**Which of the crystals that contain nitrogen reaches a given density**

The question here is which of 12 crystals that contain nitrogen reaches a density of 15.21 g/cm³, within 0.50 g/cm³. Candidates are calculated one after the other with PBE+D4, using VASP.

For every candidate, the mean atomic mass is already known. It is given in the following table.

| candidate | structure | mean atomic mass (u) |
|---|---|---|
| BN | wurtzite | 12 |
| Ta2N | CdI2 type | 125 |
| GaN | wurtzite | 42 |
| AlN | wurtzite | 20 |
| Lu2BiN2 | I4/mmm | 117 |
| GaN | rock salt | 42 |
| BN | P6_3/mmc | 12 |
| CaIrN2 | R-3m | 65 |
| Ba4Sb2N | I4/mmm | 115 |
| TaN | NiAs type | 97 |
| TaN | P6/mmm | 97 |
| BN | Fmm2 | 12 |

For crystals that contain nitrogen, the mean atomic mass and the density have mostly risen together in earlier results. Those with a higher mean atomic mass tend to have a higher density, and this guides the choice.

The first candidate is TaN (P6/mmm), and its density comes out as 14.05 g/cm³. The last result is too low, so a crystal with a higher mean atomic mass is next: Ba4Sb2N, whose mean atomic mass is 115 u. It gives 5.25 g/cm³. With Ba4Sb2N, the result went the wrong way. This shows that the mean atomic mass is not the only factor, and the search continues from here. To bring the result up, the search picks a crystal with a higher mean atomic mass: Ta2N (125 u). It gives 15.53 g/cm³. The search stops here, since this crystal is the one that was looked for.